Selecting a crystal by its minimum direct gap from among crystals that contain selenium

Calculations with PBEsol in GPAW 26.7.0 are used to identify which of 13 crystals that contain selenium has a minimum direct gap of 3.245 eV, to within 0.100 eV. They are done one candidate at a time. Structural relaxation was carried out beforehand, with PBE.

For all candidates, the mean atomic mass is known in advance:

```
candidate     structure  mean atomic mass (u)
ZnSe        zinc blende                  72.2
AlAgSeS              Cc                  61.5
AlInCu2Se4        P-3m1                  73.1
SnSeS        I2_12_12_1                  76.6
Zn2SeS           Pmc2_1                  60.4
Zn2TeSe            P3m1                  84.3
CaSeO4           I4_1/a                  30.5
Ge2SnTe2Se           Cm                  99.7
ZnHgPb6Se8         P2/m                 133.8
Zn2SeS            P-4m2                  60.4
Na2SeO             P31m                  35.2
Na2SeO4            Fddd                  27.0
ZnSe           wurtzite                  72.2
```

For crystals that contain selenium, earlier results indicate that a higher mean atomic mass mostly goes with a smaller minimum direct gap, and the choice of candidates is guided by this.

The calculation for ZnHgPb6Se8, the first candidate, yields 0.684 eV.

The result falls short of the target. The next candidate therefore has a lower mean atomic mass: Zn2SeS (Pmc2_1) (60.4 u), which gives 1.424 eV.

The value is below the target, which points to a lower mean atomic mass. Accordingly, Na2SeO4 (mean atomic mass 27.0 u) is calculated and gives 3.364 eV.

The last two results indicate, by a linear estimate, a mean atomic mass of roughly 29.0 u. Among those left, CaSeO4 with 30.5 u is nearest, and its result is 3.280 eV.

This crystal is therefore the one that was sought, and the search ends here.